Matching a wanted mean nearest-neighbour distance within crystals that contain magnesium

Which of 9 crystals that contain magnesium has a mean nearest-neighbour distance of 2.3119 Å, within 0.0400 Å? The mean nearest-neighbour distance is calculated with revPBE in SIESTA, one candidate at a time.

The mean atomic mass of each candidate is already known. The table lists it.

| candidate | mean atomic mass (u) |
|---|---|
| Mg2ZnCdSe4 (Pm) | 68 |
| MgNi3C (Pm-3m) | 42 |
| Ca3MgF8 (Pm-3m) | 25 |
| MgRh2O4 (spinel) | 42 |
| CaMg4Zr (P-6m2) | 38 |
| Ca2MgNi3H9 (P-3m1) | 19 |
| MgTiO3 (R-3) | 24 |
| Mg8Ge3Sn (Pm-3m) | 44 |
| Mg4ZnO5 (I4/m) | 24 |

Earlier work on crystals that contain magnesium shows a trend. A higher mean atomic mass mostly comes with a larger mean nearest-neighbour distance. The next candidate is chosen with this in mind.

1. First comes Mg4ZnO5. Its result is 2.1455 Å.
2. This is too low. So a crystal with a higher mean atomic mass is next: Ca3MgF8, with a mean atomic mass of 25 u. It gives 2.3193 Å.

This meets the target of 2.3119 Å, so the search ends here.